### In-plane stress of Cu3AuSn4 (Pmma) as a function of biaxial strain in the (001) plane, and where it meets the target

At what biaxial strain in the (001) plane does the in-plane stress of Cu3AuSn4 (Pmma) come to 1.34 GPa, within 0.20 GPa? The runs below, done with r2SCAN in VASP, answer this. Keep in mind that we can run it at -2, -1, +1 and +2 %, and at no other setting.

The first run, at −1 %, gave −1.38 GPa. The value so far is too low. Since more stretching needs more tensile stress, the next setting belongs on the side that corrects this, so I tried +1 %, which gives 1.32 GPa. This result is close enough to 1.34 GPa, so no further runs are needed. The search took two runs in total.